We look for the strain along [001] under uniaxial stress at which the volume per atom of YRu2P2 (I4/mmm) reaches 15.654 Å³ within 0.020 Å³, and answer this with r2SCAN calculations in the unnamed code. The available settings are -2, -1, 0, +1 and +2 %, and no others.

A first calculation at -2 % gives 15.372 Å³. The value so far is too low. Since stretching a crystal usually gives it more volume, the next run moves to 0 %, which gives 15.558 Å³. A linear estimate from the last two runs places the target near +1.0 %. We run at +1 %, the closest setting available, and obtain 15.655 Å³. The value falls within the tolerance, and the search concludes here.

The table below lists every run described above in the order in which it was made.

```
strain (%)  volume per atom (Å³)
-2                        15.372
0                         15.558
1                         15.655
```